We have been working through 12 films that contain magnesium to find one with a band gap of 3.8 eV, within 0.1 eV, by calculating the band gap of each candidate in turn with r2SCAN in GPAW.

Earlier calculations have already given the mean nearest-neighbour distance for every candidate, and these values are collected in the following table.

| candidate | crystal structure | film | mean nearest-neighbour distance (Å) |
|---|---|---|---|
| MgScGa(110) | half-Heusler | 6.8 Å | 2.75 |
| Mg2Ge(111) | antifluorite | 7.3 Å | 2.72 |
| MgCdHgTe3(010) | Imm2 | 4.6 Å | 2.75 |
| MgSnAs2(110) | I-42d | 10.8 Å | 2.58 |
| MgS(10-10) | wurtzite | 10.5 Å | 2.39 |
| LiMgAs(110) | half-Heusler | 6.6 Å | 2.61 |
| MgSe(001) | rock salt | 8.2 Å | 2.68 |
| SrMgSe2(110) | P4/mmm | 14.8 Å | 2.84 |
| MgC2(001) | I4/mmm | 14.1 Å | 1.57 |
| Mg2Si(111) | antifluorite | 3.7 Å | 2.70 |
| MgO(001) | rock salt | 10.5 Å | 2.10 |
| MgTe(10-10) | wurtzite | 7.9 Å | 2.72 |

Within films that contain magnesium, earlier results show the mean nearest-neighbour distance and the band gap moving in opposite directions for the most part, with a larger mean nearest-neighbour distance mostly meaning a smaller band gap, and this informed the order of the search.

We began with MgCdHgTe3(010) and obtained a band gap of 2.0 eV.

The result was too low. We therefore chose a candidate with a smaller mean nearest-neighbour distance, MgO(001) with 2.10 Å, and obtained 4.3 eV.

The last two results, joined by a straight line, suggest a mean nearest-neighbour distance of about 2.24 Å. The nearest remaining candidate is MgS(10-10) (2.39 Å), for which we found 3.8 eV.

With this result the sought crystal had been found, and no further candidates were examined.